The shear strain between [110] and [001] is sought at which KNbO3 (P4mm) has a minimum direct gap of 2.49 eV, within 0.03 eV, using calculations with WC in ABINIT. The crystal structures had been relaxed beforehand with HSE06. No settings other than 0, +1.8, +3.6 and +5.4 % were accessible to the calculations.

At +5.4 %, the first run yields 3.01 eV. The first run, at the extreme end of the available settings, gives a value above the target, so only the settings on one side remain. The next is +3.6 %, which gives 2.97 eV. The direction was right but the step too small, so +1.8 % is tried next, giving 2.92 eV. Since the last step fell short in the right direction, the next run goes on to 0 % and gives 2.50 eV. This lies within the tolerance, and the search ends after four runs.